Which thickness of a film with (010) faces gives Zn3HgS4 (Cm) a mean nearest-neighbour distance of 2.3281 Å, within 0.0020 Å? Runs with SevenNet-0 in SevenNet settle it. You can run the calculation at 3.9, 5.8, 7.7 and 9.6 Å, but at no other setting.

At 3.9 Å, the first result is 2.3046 Å. With the starting setting at one end of the range giving too low a value, all remaining candidates lie on one side. Running 7.7 Å gives 2.3322 Å.

With the target bracketed by 3.9 Å and 7.7 Å, the next setting is 5.8 Å, which gives 2.3275 Å. The result is close enough to 2.3281 Å, and the search ends here.

Table of the runs described above, in the order made:

```
thickness (Å)  mean nearest-neighbour distance (Å)
3.9                                         2.3046
7.7                                         2.3322
5.8                                         2.3275
```